The aim is to find, among 10 crystals that contain niobium, one with a formation energy of -0.7425 eV/atom to within 0.1000 eV/atom. I compute the formation energy for one candidate at a time using MACE-MPA-0 in MACE. The mean nearest-neighbour distance of each candidate is known from earlier calculations and is listed in the table below.

```
candidate	mean nearest-neighbour distance (Å)
LaNbPb2O6 (Amm2)	2.0959
Ta3NbN5 (Cm)	2.1175
TiNbO4 (R-3m)	2.1418
TaNb3C2N2 (R-3m)	2.2294
Ta5Nb (P-3m1)	2.8645
NbMoSiC (P3m1)	2.3075
Na2Li2TaNb3O12 (R3)	1.9808
MgNb2 (P6_3/mmc)	2.7672
Ta3NbRu4 (I4/mmm)	2.7266
NbAl8CuRh2 (Cmmm)	2.5644
```

I guide the selection by a trend seen in earlier results for crystals that contain niobium: a larger mean nearest-neighbour distance mostly comes with a higher formation energy.

A first calculation for TiNbO4 yields -2.6923 eV/atom.

The result falls short of the target. I therefore choose MgNb2, whose mean nearest-neighbour distance is larger at 2.7672 Å, and obtain 0.3397 eV/atom.

From a linear estimate based on the last two results, I expect the target near a mean nearest-neighbour distance of 2.5440 Å. The nearest remaining candidate is NbAl8CuRh2, at 2.5644 Å, which yields -0.3315 eV/atom.

With the result above the target, I move to NbMoSiC, whose mean nearest-neighbour distance of 2.3075 Å is smaller. The calculation gives -0.2056 eV/atom.

The value for NbMoSiC runs against the expected trend, so I cannot rely on the mean nearest-neighbour distance alone. With the result above the target, I move to TaNb3C2N2, whose mean nearest-neighbour distance of 2.2294 Å is smaller. The calculation gives -0.7548 eV/atom.

I therefore take this crystal as the one I was looking for, since its result meets the target within the tolerance. In total I made five runs.